To find the biaxial strain in the (11-20) plane at which the volume per atom of La2O3 (P-3m1) is 15.479 Å³, within 0.030 Å³, I ran a series of calculations with PBEsol in VASP 6.6.1. The settings open to us are -4.5, -3, -1.5 and 0 %, and no other values can be run.

The first run, at 0 %, gave 15.939 Å³. Since the value was too high and stretching a crystal usually gives it more volume, the sensible next step was −1.5 %. It gave 15.704 Å³. Drawing a straight line through the last two results puts the target at roughly −2.9 %. The closest setting I could use was −3 %, and there the result was 15.473 Å³. Since this lies within the tolerance, the search was complete after three runs.